Target: a substitution energy of 3.808 eV, within 0.300 eV. Candidates: 11 point defects in crystals that contain scandium. Method: SevenNet-0 in SevenNet, one calculation at a time. The table lists the change in volume per atom of each candidate. The values come from earlier calculations.

```
candidate	crystal structure	defect	change in volume (%)
Sc5AlN6	C2/m	O-doped, cell of 24 atoms	-0.3
YScIn2N4	R3m	Ba-doped, cell of 32 atoms	2.3
ScAlIn2O6	R3	Sn-doped, cell of 40 atoms	2.9
ScGa2InO6	R3	Pb-doped, cell of 40 atoms	1.2
LiSc2Pt	Heusler	Ti-doped, cell of 32 atoms	-0.9
YSc2AlN4	Pmmm	C-doped, cell of 32 atoms	0.7
LuScSi2O7	C2	N-doped, cell of 33 atoms	0.2
Sc4InN5	C2/m	C-doped, cell of 30 atoms	0.9
Sc3B5As8	Pm	C-doped, cell of 32 atoms	-3.0
Sc3InN4	Cmmm	O-doped, cell of 32 atoms	-0.1
Sc2O3	C2/m	N-doped, cell of 30 atoms	0.4
```

Earlier data on point defects in crystals that contain scandium help here. Those with a larger change in volume per atom tend to have a higher substitution energy. So the change in volume per atom points to the next candidate.

Start with C-doped Sc4InN5. Result: 2.745 eV. The value falls short. The choice moves to a larger change in volume per atom: Pb-doped ScGa2InO6, at 1.2 %. It gives 2.064 eV. For Pb-doped ScGa2InO6 the value went the wrong way. The rule of thumb failed here. The change in volume per atom is not the only factor. The search continues. Since the result is too low, the next candidate has a larger change in volume per atom. This is Ba-doped YScIn2N4, with 2.3 %. Its result: 3.861 eV. The tolerance is met, so this is the crystal we wanted.